## A crystal with a chosen band gap among crystals that contain zinc

This search covers 11 crystals that contain zinc. The target band gap is 3.8 eV, within 0.1 eV. Candidates are calculated one after the other with HSE06@PBE in GPAW. The structures used here come from a relaxation with PBE. That step came first.

Each candidate's mean atomic mass is already available:

```
candidate      structure  mean atomic mass (u)
MgZn6CdO8             Cm                    41
MgZn2CdTe3Se          Pm                    91
HfZn2SnO6             Cm                    52
ZnCdF4            I4_1/a                    42
Mg3ZnO4             P3m1                    25
Mg5ZnO6             Cmmm                    24
Li2ZnSnS4          I-42m                    41
Mg2Zn3SnSe3S3       P31m                    58
ZnSiN2              R-3m                    30
Y3ZnTlAsP3           R3m                    78
Zn3BeTe4              Cm                    89
```

Guide for the search: in earlier results for crystals that contain zinc, the band gap is mostly smaller where the mean atomic mass is higher. Run 1 is for Y3ZnTlAsP3. It gives 1.4 eV. The last result is too low, so the search moves to a lower mean atomic mass. MgZn6CdO8 (41 u) gives 2.4 eV. Below the target. Next candidate: Mg5ZnO6, with a lower mean atomic mass of 24 u. Result: 4.5 eV. A straight line through the last two results puts the target at a mean atomic mass of about 30 u. Closest among those left is ZnSiN2 (30 u), which gives 3.4 eV. A straight line through the last two results puts the target at a mean atomic mass of about 28 u. Of the candidates left, Mg3ZnO4 comes nearest with 25 u, and it gives 3.8 eV. This crystal is the one sought. The search ends.